A density of states near the Fermi level of 0.494 states/eV per atom, within 0.010 states/eV per atom, is the target of this search among 9 crystals of space group Cmmm that contain germanium. For each candidate, the density of states near the Fermi level is obtained from a separate r2SCAN calculation in VASP. The following table lists the volume per atom of every candidate, as known from earlier calculations.

```
candidate     volume per atom (Å³)
W2SiGe                        14.9
Ti2SiGe                       15.2
Pd2Ru3Si3Ge2                  13.5
TiNbGe2                       16.4
GeSnS4                        21.7
GeSnSe4                       25.8
LuGe2                         20.1
Ta2SiGe                       16.1
Mo2SiGe                       14.9
```

Candidates are selected using a trend found in earlier results for crystals of space group Cmmm that contain germanium: those with a larger volume per atom mostly have a lower density of states near the Fermi level.

For Mo2SiGe, the first candidate, the calculated density of states near the Fermi level is 0.775 states/eV per atom.

A larger volume per atom is sought in the next candidate because the last result lies above the target. This leads to LuGe2, with 20.1 Å³, which gives 0.343 states/eV per atom.

This result is below the target, so a crystal with a smaller volume per atom is taken next: TiNbGe2, whose volume per atom is 16.4 Å³. It gives 0.494 states/eV per atom.

With this result inside the tolerance, the crystal is identified as the one sought, after three runs.